## Search for a wanted effective electron mass among crystals that contain arsenic

Which of 14 crystals that contain arsenic has an effective electron mass of 0.470 mₑ, within 0.020 mₑ? To answer this, the effective electron mass is calculated with PBEsol in VASP for one candidate after another. The following table gives the minimum direct gap of the candidates, based on earlier calculations.

| candidate | minimum direct gap (eV) |
|---|---|
| TaAsO4 (P-4m2) | 1.36 |
| Ca6AsPN2 (P4/mmm) | 0.65 |
| Cs4AsF (R-3m) | 0.49 |
| B5SbAs4 (R3m) | 1.67 |
| Ga2AsP (P-4m2) | 1.05 |
| Ga4InAsP4 (R3m) | 0.82 |
| Ga3As2P (Cc) | 0.87 |
| KAs4BrO6 (P6/mmm) | 3.18 |
| Al2InSb2As (Cm) | 0.53 |
| YAsO4 (I4_1/a) | 3.77 |
| Al4Ga2Sb5As (Cm) | 0.47 |
| Si2As2O (Cmc2_1) | 1.21 |
| Ga4As3P (P-43m) | 0.73 |
| B5SbAs2P2 (R3m) | 1.71 |

Since earlier results for crystals that contain arsenic mostly pair a larger minimum direct gap with a larger effective electron mass, the minimum direct gap of each candidate serves as a guide to its effective electron mass. The search begins with Al2InSb2As. Its effective electron mass is 0.059 mₑ. This is too low, so the next candidate has a larger minimum direct gap: KAs4BrO6, whose minimum direct gap is 3.18 eV. It gives 0.384 mₑ. That is too low. A candidate with a larger minimum direct gap is needed, so YAsO4 (3.77 eV) comes next and gives 0.480 mₑ. This crystal meets the requirement, and the search ends here.